The aim is to find the pressure at which the lattice parameter b of GaB3As2N2 (Pmm2) reaches 6.14 Å, within 0.04 Å. Calculations with rVV10 in the unnamed plane-wave code are used to answer this. Runs can be carried out at 0, 2, 4 and 6 GPa, and at no other settings.

For the first run, at 0 GPa, the value obtained is 6.69 Å. Given that pressure usually shortens the lattice parameters, and that the present value is too high, the setting 2 GPa follows. Its result is 6.37 Å. Drawing a straight line through the two most recent results puts the target near 3.4 GPa. The closest setting that can be used, 4 GPa, yields 6.15 Å. That value is acceptable, and the search is complete.